Searching crystals that contain copper for a target density

Using UPET at the PET-OMat-S level, we looked for a crystal among 14 crystals that contain copper whose density is 5.299 g/cm³, within 0.200 g/cm³, one calculation at a time.

Known values of the mean atomic mass for the candidates are as follows.

| candidate | structure | mean atomic mass (u) |
|---|---|---|
| Cu6Pt | R-3m | 82 |
| CrCu5 | Cmmm | 62 |
| Cu2IN | C2 | 67 |
| Zr4Ti4CuAg3 | I4mm | 79 |
| Cu2NCl | C2 | 44 |
| InCuSe2 | Ima2 | 84 |
| BaCuB2O5 | C2 | 34 |
| CuPN2 | I-42d | 31 |
| AlCuSiSe4 | I-4 | 62 |
| Cu3Sn2Sb2 | Cm | 96 |
| LiGa2CuS4 | Aem2 | 42 |
| MgCuTe2 | P3m1 | 86 |
| CuAg2Sb | Pmn2_1 | 100 |
| Cu2ZnSnS4 | Ama2 | 55 |

Earlier results for crystals that contain copper suggest that the density is mostly higher where the mean atomic mass is higher, and the search uses this as a guide. The search starts with Cu6Pt, giving 10.879 g/cm³. The value is too high, so the next candidate, CuPN2, has a lower mean atomic mass (31 u). It yields 5.212 g/cm³. This is the crystal sought, so the search ends here.